To find the biaxial strain in the (100) plane at which LaLuO3 (Pnma) has a mean nearest-neighbour distance of 2.2061 Å within 0.0020 Å, runs at several settings are calculated with SevenNet-0 in SevenNet. Calculations are available only at -3.6, -2.4, -1.2 and 0 %.

A first run at 0 % yields 2.2428 Å. The value found up to this point is too high. Stretching a crystal usually moves its atoms apart, so the search moves to -2.4 %, where the result is 2.2191 Å.

On a straight line through the last two runs, the target falls at roughly -3.7 %. The next run is therefore at -3.6 %, which gives 2.2055 Å. The result is within the tolerance, and with that the search is complete after three runs.